Calculations with optB86b-vdW in VASP 6.6.1 are used to find the biaxial strain in the (0001) plane at which the in-plane stress of Ge2TeS (R3m) comes to 0.781 GPa, to within 0.100 GPa. Calculations are available only at -1.5, -0.75, +0.75 and +1.5 %.

Starting at +1.5 %, the calculation gives 1.429 GPa. More stretching needs more tensile stress, as is known. As the value so far is too high, the search continues with -0.75 %, which produces -0.762 GPa. On a linear estimate from the last two points, the target would be met at about +0.83 %. A run at +0.75 %, the nearest setting available, gives 0.723 GPa. The result meets the target of 0.781 GPa within the tolerance, so the search stops after three runs.